**Choice of a crystal with a prescribed longitudinal speed of sound from crystals of two elements**

This section looks among 9 crystals of two elements for one whose longitudinal speed of sound lies within 0.100 km/s of 5.123 km/s. Each candidate was calculated in turn with WC in SIESTA.

I list below the volume per atom of the candidates, as known from earlier calculations.

```
candidate  structure  volume per atom (Å³)
GeSn        wurtzite                 29.18
CsH        rock salt                 30.71
SrO        NiAs type                 16.49
LiPd       CsCl type                 12.78
ZrAs        P6_3/mmc                 20.08
AuSn       NiAs type                 23.01
LaS        rock salt                 24.83
NiO         P4_2/mmc                  9.57
InP         wurtzite                 25.89
```

The choice was guided by earlier results for crystals of two elements, in which a larger volume per atom mostly came with a lower longitudinal speed of sound.

1. A first calculation for SrO gave 5.600 km/s.
2. This is too high, so I turned to a crystal with a larger volume per atom: ZrAs, whose volume per atom is 20.08 Å³. It gave 5.746 km/s.
3. Against expectation, ZrAs moved the value away from the target, and the volume per atom is therefore not the whole story. To bring the value down, I chose LaS, whose volume per atom is larger at 24.83 Å³. Its result was 5.133 km/s.

This crystal is the one that was sought, and the search ended after three runs.